This search determines the share of Be replaced by Cd that gives Be (hcp) a lattice parameter c of 3.81 Å within 0.10 Å. Each run is a PBEsol calculation in VASP. Results can be obtained for 0, 16.7, 83.3 and 100 %, and for no setting in between or beyond.

The initial run is at 83.3 %. It gives 4.56 Å. The result lies above the target. With only one run the trend is unknown, so 16.7 % is tried next and gives 3.83 Å. This meets the target within the tolerance. The search ends after two runs.